Searching sulfur-doped crystals for a chosen substitution energy

Our task is to find a crystal. It should have a substitution energy of 4.0 eV, within 0.2 eV. The candidates are 10 sulfur-doped crystals, and we calculate them one by one with HSE06 in the unnamed code.

For each candidate, the distance to the site's neighbours has been calculated before. These values are collected below.

\begin{tabular}{lrrr}
\hline
candidate & crystal structure & defect & mean distance to neighbours (Å) \\
\hline
BeTe & zinc blende & S-doped, cell of 54 atoms & 2.20 \\
InAs & rock salt & S-doped, cell of 32 atoms & 2.82 \\
ScVO4 & I4\_1/amd & S-doped, cell of 36 atoms & 2.04 \\
YGaO3 & Pnma & S-doped, cell of 40 atoms & 2.41 \\
Zr3InN2 & P6\_3/mmc & S-doped, cell of 36 atoms & 2.47 \\
In2Ni3Se2 & R-3m & S-doped, cell of 28 atoms & 2.13 \\
BiVO4 & I4\_1/amd & S-doped, cell of 36 atoms & 2.13 \\
Bi2SeO2 & I4/mmm & S-doped, cell of 25 atoms & 3.52 \\
Sr2Cu3O5 & Cmmm & S-doped, cell of 40 atoms & 2.11 \\
In7Sb2As5 & C2/m & S-doped, cell of 28 atoms & 2.84 \\
\hline
\end{tabular}

Earlier results for sulfur-doped crystals show a trend. Those with a larger distance to the site's neighbours mostly have a lower substitution energy. We use this to guide our choice.

The first candidate is S-doped In2Ni3Se2. Its substitution energy comes out as −0.4 eV. The target is higher than this. We move to a crystal with a smaller distance to the site's neighbours. That is S-doped ScVO4, at 2.04 Å. The result is 4.1 eV. With 4.1 eV, S-doped ScVO4 is within the tolerance. So S-doped ScVO4 is our result. The search needed two runs.